**Memo: ionisation energy requirement and candidate selection among films that contain zinc**

This memo reports a search among 11 films that contain zinc for one with an ionisation energy of 5.39 eV, to within 0.04 eV. Candidates are calculated one after another with PBEsol using the unnamed plane-wave code. Earlier calculations give the mean nearest-neighbour distance for every candidate, as listed below.

<table>
<tr><th>candidate</th><th>crystal structure</th><th>film</th><th>mean nearest-neighbour distance (Å)</th></tr>
<tr><td>Zn2Cd2TeS3(11-20)</td><td>P3m1</td><td>8.1 Å</td><td>2.38</td></tr>
<tr><td>ZnSiSb2(11-20)</td><td>R3m</td><td>4.3 Å</td><td>2.52</td></tr>
<tr><td>Zn4CdTeSe4(100)</td><td>Imm2</td><td>8.2 Å</td><td>2.44</td></tr>
<tr><td>Mg2Zn2HgSe5(100)</td><td>I-4m2</td><td>8.3 Å</td><td>2.46</td></tr>
<tr><td>ZnO(110)</td><td>P4_2/mnm</td><td>9.8 Å</td><td>1.90</td></tr>
<tr><td>Zn2SeS(11-20)</td><td>P3m1</td><td>3.9 Å</td><td>2.27</td></tr>
<tr><td>Zn5TeSe2S2(100)</td><td>Imm2</td><td>6.0 Å</td><td>2.36</td></tr>
<tr><td>MgZn2Te3(100)</td><td>Imm2</td><td>10.9 Å</td><td>2.62</td></tr>
<tr><td>ZnSiO3(11-20)</td><td>R-3</td><td>4.8 Å</td><td>1.77</td></tr>
<tr><td>ZnCd2Hg2S5(010)</td><td>Cm</td><td>8.1 Å</td><td>2.40</td></tr>
<tr><td>ZnHgTeSe(11-20)</td><td>R3m</td><td>6.5 Å</td><td>2.50</td></tr>
</table>

Within films that contain zinc, the mean nearest-neighbour distance and the ionisation energy have tended to move in opposite directions: those with a larger mean nearest-neighbour distance mostly have a lower ionisation energy. This informs the choice.

ZnO(110) was calculated first and gives 5.92 eV.

Next, Zn2SeS(11-20), picked for its larger mean nearest-neighbour distance of 2.27 Å because the last value was too high. It returns 6.14 eV.

Contrary to the trend, Zn2SeS(11-20) moves the result away from the target. The search proceeds with mean nearest-neighbour distance as a rough guide only. Next, MgZn2Te3(100), picked for its larger mean nearest-neighbour distance of 2.62 Å because the last value was too high. It returns 5.37 eV.

Target of 5.39 eV met. This crystal is the one the search was after.